# Finding the strain along [100] under uniaxial stress at which Ga5InN6 (Cm) reaches a target band gap

To find the strain along [100] under uniaxial stress that brings the band gap of Ga5InN6 (Cm) to 1.227 eV (tolerance 0.009 eV), we ran a series of PBE+D3(BJ) calculations in CP2K 2026.2. All calculations were performed on structures relaxed beforehand with PBEsol. Within this study, runs can be made at 0, +1, +2 and +3 % and at no other setting.

A first calculation at 0 % results in 1.281 eV. +2 % was tried next, because the first run, made at the end of the range of settings, gave a value that was too high and left candidates on one side only. It gave 1.167 eV.

From a straight line through the two most recent points, the target lies at roughly +0.9 %. At +1 %, the closest setting available, we obtain 1.226 eV. The result agrees with the target of 1.227 eV within the tolerance, so the search stopped here.